One candidate at a time, r2SCAN+D3(BJ) calculations in GPAW are used to find which of 9 crystals that contain arsenic reaches a minimum direct gap of 1.85 eV, to within 0.05 eV. The crystal structures had been relaxed beforehand with PBEsol. The candidates are listed with their known mean atomic masses:

```
candidate	structure	mean atomic mass (u)
In3AsP2	Imm2	80
Al2Ga2AsP3	Fmm2	45
GaIn2AsP2	Imm2	73
Al3AsP2	P3m1	36
Ga3AsP2	Imm2	58
Al4GaAs5	Imm2	55
Al3AsP2	Imm2	36
AlBAsN	R3m	32
AlGa3Sb2As2	Pmm2	79
```

Previous results show that, for crystals that contain arsenic, the mean atomic masses and minimum direct gaps mostly move in opposite directions: a higher mean atomic mass goes with a smaller minimum direct gap. The choice was made accordingly.

Starting with In3AsP2, a minimum direct gap of 0.73 eV is obtained. This is too low, so a crystal with a lower mean atomic mass is taken next: Al4GaAs5, with 55 u. It gives 1.86 eV. The crystal sought is therefore this one. No further candidates were examined.